This search covers 12 crystals that contain copper. We seek a density of 4.97 g/cm³ within 0.20 g/cm³. Each candidate is calculated in turn with PBEsol in VASP 6.6.1. The known mean atomic masses of the candidates are as follows.

```
candidate    structure  mean atomic mass (u)
CaCu2GeTe4        Aem2                 93.77
In2CuAg3Au2       Pmm2                126.34
Cu3SbSe4          Pmm2                 78.54
CuAg4AuSn4          Pm                116.68
Cu2SiO4       I4_1/amd                 31.31
AlIn5Cu3          P3m1                 87.97
Ba2CeCu3O7        Pmmm                 55.19
In7Cu2Ag2Au         P2                111.96
In2CuSn3      P6_3/mmc                108.22
Cu4BiP3S4           Pm                 57.03
Cu6TeSe3S2        P3m1                 67.49
Cu3Ag3Sn2        P-6m2                 93.96
```

Earlier results for crystals that contain copper show that a higher mean atomic mass mostly goes with a higher density. This guides the choice.

We start with CaCu2GeTe4. It gives 5.60 g/cm³. Since the value is too high, we try AlIn5Cu3. Its mean atomic mass of 87.97 u is lower. The result is 7.44 g/cm³. For AlIn5Cu3, the value went the wrong way. The mean atomic mass alone does not decide the result. We continue. Since the value is too high, we try Ba2CeCu3O7. Its mean atomic mass of 55.19 u is lower. The result is 6.89 g/cm³. Too high, so a crystal with a lower mean atomic mass is tried: Cu2SiO4, at 31.31 u, which gives 4.90 g/cm³. This crystal is the one sought, and the search stops.